To locate the share of N replaced by C at which TaNb4N5 (Amm2) attains a mean nearest-neighbour distance of 2.257 Å within 0.002 Å, we performed PBE calculations in VASP 6.6.1 at several settings. The setup permits computations at 0, 40, 60, 80 and 100 %, and no further settings are included in the series.

We begin at 40 %, where the calculation yields 2.239 Å.

Because the value is too low and the direction of the change is not yet known, a second calculation is carried out at 60 %, giving 2.244 Å.

Since the previous step was in the right direction but too short, we proceed to 100 %, where the result is 2.272 Å.

A straight line through the last two runs reaches the target at about 79 %. The nearest available setting is 80 %, and there the calculation gives 2.256 Å.

This lies within the tolerance around the target of 2.257 Å, so the search ends here after four runs.